Search for the pressure that gives RbIn2AgBr8 (P-1) a target volume per atom

The question is at which pressure the volume per atom of RbIn2AgBr8 (P-1) reaches 29.336 Å³, within 0.200 Å³. Calculations with PBEsol in VASP answer it. Only the settings 0, 1, 2 and 4 GPa are available for runs.

The first setting is 0 GPa. It yields 30.790 Å³. The last result was too high. It follows from physics that pressure lowers the volume per atom. The search accordingly proceeds to 2 GPa. The run gives 28.295 Å³. By a straight line through the last two points, the target lies near 1.2 GPa. 1 GPa is the nearest setting available. It yields 29.287 Å³. The target of 29.336 Å³ is met within the tolerance. The search stops here.